Finding the biaxial strain in the (11-20) plane at which MgB2 (P6/mmm) reaches a target Drude plasma energy

For MgB2 (P6/mmm), the biaxial strain in the (11-20) plane giving a Drude plasma energy of 7.19 eV within 0.01 eV is located with PBE calculations in VASP. The accessible settings are limited to -2.4, -1.6, -0.8 and 0 %.

The calculation at -2.4 % comes first and gives 7.25 eV. With the first run at an end of the range and its value too high, the remaining candidates all lie on one side. -0.8 % comes next and yields 7.11 eV. A straight line through the last two runs reaches the target at about -1.71 %. The nearest available setting, -1.6 %, gives 7.19 eV. At -1.6 %, the result of 7.19 eV meets the target. The search took three runs.